At which biaxial strain in its plane does the work function of TaS2 (single layer) reach 6.07 eV, within 0.01 eV? To answer this, calculations with PBEsol in GPAW 26.7.0 are run at several settings. The calculations, however, can only be carried out at 0, +1, +2 and +4 %, and at no other settings.

Starting at +2 %, we obtain 6.02 eV.
The value so far lies below the target. Since one run cannot show the direction to go, we try 0 % next and obtain 5.96 eV.
If the last two results are joined by a straight line, the target falls at about +3.7 %. The closest setting on offer is +4 %, which gives 6.07 eV.
That is within the tolerance around the target of 6.07 eV, which brings the search to an end.